Screening films with (001) faces for a target ionisation energy

Among 12 films with (001) faces, one with an ionisation energy of 3.403 eV, within 0.200 eV, was sought. Candidates were calculated one after another with PBE, using CP2K. The band gap of each candidate, known from earlier calculations, was as follows.

| candidate | crystal structure | film | band gap (eV) |
|---|---|---|---|
| Sc2AlN3(001) | Immm | 13.7 Å | 0.70 |
| Sn(001) | diamond | 10.0 Å, H-capped | 0.49 |
| MgO(001) | rock salt | 8.4 Å | 3.54 |
| YTaO4(001) | P2_1 | 5.4 Å | 2.50 |
| RbF(001) | rock salt | 23.0 Å | 4.96 |
| SiGe2Sn(001) | C2/m | 7.1 Å, H-capped | 0.99 |
| SiO2(001) | P4_12_12 | 10.7 Å | 3.56 |
| ZrGeO4(001) | I4_1/a | 8.0 Å | 3.57 |
| Si3Ge(001) | P2/m | 20.3 Å, H-capped | 0.72 |
| ZnO(001) | rock salt | 8.7 Å | 0.67 |
| Ge5Sn(001) | C2/m | 10.7 Å, H-capped | 0.48 |
| LaScO3(001) | Pnma | 5.7 Å | 3.24 |

For films with (001) faces, earlier results indicated that the ionisation energy was mostly higher where the band gap was larger. This rule guided the search.

The search began with RbF(001), which gave 5.629 eV. The result was too high, so a crystal with a smaller band gap was taken next: YTaO4(001), whose band gap is 2.50 eV. It gave 3.550 eV. With this result the crystal sought was found, and no further candidates were calculated.